**Locating a chosen formation energy among crystals that contain vanadium**

The task is to find, among 14 crystals that contain vanadium, one whose formation energy is -0.68 eV/atom within 0.10 eV/atom. Candidates are calculated one by one with PBE, using Quantum ESPRESSO. Earlier calculations give the mean nearest-neighbour distance of each candidate, as listed in the following table.

| candidate | mean nearest-neighbour distance (Å) |
|---|---|
| HfVO4 (P2_1/m) | 1.8582 |
| Hf2TaNbV8 (R3m) | 2.6693 |
| VCrO3 (R3) | 1.9629 |
| NbVC2 (R-3m) | 2.1541 |
| Cs2VBiO4 (C2) | 2.1963 |
| V8CN (P4/mmm) | 2.1305 |
| VMoSi4 (Cmmm) | 2.5821 |
| V2CoNiSi8 (R3m) | 2.3564 |
| V2MnCoP2 (R3m) | 2.2952 |
| VPtSi (half-Heusler) | 2.5183 |
| NbV2Al (Ama2) | 2.5132 |
| VNi2 (Immm) | 2.5240 |
| Zr2V3C2N3 (I4mm) | 2.0692 |
| Sr2ScVO6 (P4/mmm) | 2.0912 |

Within crystals that contain vanadium, earlier results show the formation energy mostly rising as the mean nearest-neighbour distance does, so that a larger mean nearest-neighbour distance points to a higher formation energy. This guides the selection.

Calculated first, V2CoNiSi8 has a formation energy of -0.26 eV/atom. Being too high, the value points to a smaller mean nearest-neighbour distance. Accordingly, V2MnCoP2 (2.2952 Å) is calculated next, giving -0.65 eV/atom. Here the target of -0.68 eV/atom is met, and the crystal in question has been found after two runs.